Finding the pressure that gives Hf2SN2 (P-3m1) a target c-axis lattice thermal conductivity at 300 K

We determine the pressure at which Hf2SN2 (P-3m1) has a c-axis lattice thermal conductivity at 300 K of 16.8 W/(m K). The tolerance is 0.4 W/(m K). Calculations use PBEsol as implemented in VASP. Calculations are available only at 0, 3, 6, 9 and 12 GPa.

At 0 GPa, the first calculation yields 8.3 W/(m K). The opening run, at an extreme setting, returns too low a value. This leaves settings on one side only. With 6 GPa, the result is 12.1 W/(m K). A linear estimate from the last two runs points to about 13.4 GPa. We run the closest available setting, 12 GPa. This yields 16.7 W/(m K). It matches 16.8 W/(m K) within the tolerance. The search ends after three runs.